### Which of the crystals of space group Cmcm has the desired density?

Among 10 crystals of space group Cmcm, I looked for one with a density of 5.6 g/cm³ (within 0.2 g/cm³), calculating candidates one by one with PBE in VASP. The candidates and their known mean atomic masses are as follows.

| candidate | mean atomic mass (u) |
|---|---|
| AgBiSCl2 | 84.0 |
| Ho2O | 115.3 |
| NaCl | 29.2 |
| K3TaO3 | 49.5 |
| ZrC2 | 38.4 |
| Mg2C | 20.2 |
| BiS | 120.5 |
| Pb3Te2Se | 159.3 |
| Si2B3 | 17.7 |
| H2Se | 27.0 |

The choice of the next candidate is guided by earlier results for crystals of space group Cmcm, in which a higher mean atomic mass mostly coincided with a higher density.

1. The first candidate is Si2B3, with a calculated density of 3.1 g/cm³.
2. The value is too low. Moving to a higher mean atomic mass, the next candidate was AgBiSCl2, with 84.0 u, and it gave 5.6 g/cm³.

That matches the target of 5.6 g/cm³, so this crystal is the one looked for.